Which of 10 crystals that contain gallium has a transverse speed of sound of 3.50 km/s, within 0.10 km/s? I calculate the transverse speed of sound with PET-MAD-S 1.6+D3(BJ) in UPET, one candidate at a time. The table gives the volume per atom of each candidate, taken from earlier calculations.

```
candidate,structure,volume per atom (Å³)
Sc2GaN3,P-3m1,10.510
AlGaInAs3,P3m1,24.298
Al10GaBN12,P1,9.974
Ga6In6Sb9As2P,P1,29.458
AlGaIn2Sb4,I-42m,31.485
Sc4AlGa2InN8,Cm,10.469
Ga3In2N5,C2,12.794
Sc4AlGa3N8,Cm,10.054
Ga3In2SbAs4,I-4m2,25.725
GaN,wurtzite,11.269
```

For crystals that contain gallium, earlier results link a larger volume per atom to a lower value of transverse speed of sound in most cases. I pick candidates with this in mind.

First I calculate Ga3In2SbAs4 and get 2.35 km/s.

That is too low, so I take a crystal with a smaller volume per atom next: AlGaInAs3, whose volume per atom is 24.298 Å³. It gives 2.64 km/s.

Too low, so I move to a smaller volume per atom and pick Ga3In2N5 (12.794 Å³). The result is 3.55 km/s.

This crystal meets the target, and I end the search.